# Searching among crystals that contain chlorine for a given band gap

Our goal is a crystal with a band gap of 4.9 eV, within 0.2 eV, among 8 crystals that contain chlorine. With rVV10 in VASP, we calculate one candidate at a time until we find one. The crystal structures used here had been relaxed beforehand with PBE.

We can use the mean atomic mass, which is already known for all candidates, and which the table below lists.

```
candidate          mean atomic mass (u)
CsCl (rock salt)                     84
La2AsClF2 (P4mm)                     71
Sr2SiN2Cl2 (C2/m)                    43
SiPb2N2Cl2 (C2/m)                    77
La2SbClF2 (P4mm)                     79
La2BiClF2 (P4mm)                     93
CsRbLi4Cl6 (C2/m)                    38
Na3I2Cl (P-3m1)                      60
```

For crystals that contain chlorine, earlier results suggest that a higher mean atomic mass mostly goes with a smaller band gap. This trend helps us decide which candidate to try next.

The first candidate is CsCl, and the calculation gives 4.4 eV.

Too low. A crystal with a lower mean atomic mass should bring us closer, so we try La2SbClF2 with 79 u, which gives 0.2 eV.

Against our expectation, the result for La2SbClF2 moved away from the target, a reminder that the mean atomic mass is only a rough guide. The search continues. Because the value is below the target, we look for a lower mean atomic mass and take Sr2SiN2Cl2 (43 u). Its result is 2.5 eV.

Because the value is below the target, we look for a lower mean atomic mass and take CsRbLi4Cl6 (38 u). Its result is 4.9 eV.

That makes this crystal the one sought, and no further candidates need to be checked.